## Selecting among crystals of three elements by bulk modulus

The question to be answered is which of 13 crystals of three elements has a bulk modulus of 254 GPa, within 7 GPa. The bulk modulus is calculated for one candidate at a time with PET-MAD-S 1.6 in UPET.

The mean nearest-neighbour distance of each candidate is known from earlier calculations and is listed in the table below.

```
candidate  structure  mean nearest-neighbour distance (Å)
TaAgO3          R-3c                               2.0728
GeSn5N8          I-4                               1.9748
Sn4Se7S           P1                               2.5137
Na2MgF4       I4/mmm                               2.0088
CdSnBi2        I-42d                               2.9099
TiTaCu6         Pmm2                               2.5251
ScInN2          Pmmn                               2.2521
AgAsF4          Cmmm                               2.0989
Mg5AlIn         C2/m                               2.8883
In3Tl5C6          Pm                               2.2756
Li2AlIn      Heusler                               2.8194
IrWO4           Cmmm                               1.9675
Mg3Hg2Te5      I-4m2                               2.8084
```

Earlier results for crystals of three elements show a tendency for a larger mean nearest-neighbour distance to go with a lower bulk modulus, and this tendency guides the search.

The search is begun with TaAgO3, for which 200 GPa is obtained. A value below the target calls for a crystal with a smaller mean nearest-neighbour distance. The choice falls on IrWO4 (1.9675 Å), which yields 257 GPa. Since the target of 254 GPa is met within the tolerance, this crystal is taken as the answer.